Setting the band gap of Sr2NbAlO6 (P4/mmm) by varying the share of Sr replaced by Ba

The band gap of Sr2NbAlO6 (P4/mmm) depends on the share of Sr replaced by Ba. Runs with r2SCAN in VASP 6.6.1 are used to find where it comes to 0.75 eV, within 0.01 eV. Runs can only be done at 0, 25, 50, 75 and 100 %. Nothing in between is available.

Starting at 75 %, the calculation returns 0.71 eV.

The first value lies below the target. Which way to move is not yet known, so a second run follows at 25 %, with 0.77 eV.

The linear estimate from the last two runs puts the target near 42 %. We run at 50 %, the closest setting, and obtain 0.75 eV.

This meets the tolerance, which ends the search after three runs.